We go through 10 crystals of four elements one at a time, computing the volume per atom with r2SCAN+D4 in VASP 6.6.1, until one lands within 0.900 Å³ of 18.582 Å³. The table below gives the mean atomic mass, known in advance, for each candidate.

```
candidate          mean atomic mass (u)
Al2CuAgO4 (P-6m2)                  36.2
Sb2TeSeS (Pm)                      96.4
Sb2TeSeS (R3m)                     96.4
Al3AsPN (P3m1)                     33.5
Hg6TeSe3S2 (P3m1)                 136.0
BiSbTe2Se (R3m)                   133.0
AlGa4Sb3N2 (R3m)                   69.9
Bi4Te4SeS (P2/m)                  145.7
K3NaTe2O6 (P-3)                    41.0
InB2PN2 (P3m1)                     32.6
```

Earlier results for crystals of four elements show that those with a higher mean atomic mass mostly have a larger volume per atom. This guides the choice of candidates.

1. We start with BiSbTe2Se and get 32.213 Å³.
2. Too high. We pick AlGa4Sb3N2 with a lower mean atomic mass of 69.9 u and obtain 20.851 Å³.
3. The result lies above the target. Next is K3NaTe2O6, whose mean atomic mass is lower (41.0 u), and it yields 17.953 Å³.

That matches 18.582 Å³, and the search ends with this crystal after three runs.